Goal: an in-plane stress of −7.741 GPa for Sc3Ir2RuP3 (Amm2), within 0.800 GPa, by adjusting the biaxial strain in the (010) plane. All runs use PBEsol in GPAW. Calculations can be run at -2, -1, +1 and +2 %, but not at values in between or beyond these.

The first run, at +1 %, gives 3.652 GPa. So far the result has been too high. More stretching needs more tensile stress, which is why I chose −1 % for the next run. The result was −3.939 GPa. The straight line through the last two results crosses the target at about −2.0 %. At the nearest setting, −2 %, I get −8.135 GPa. The value is within the tolerance, which completes the search in three runs.

All runs described so far are summarized below, listed in the order they were made.

| strain (%) | in-plane stress (GPa) |
|---|---|
| 1 | 3.652 |
| −1 | −3.939 |
| −2 | −8.135 |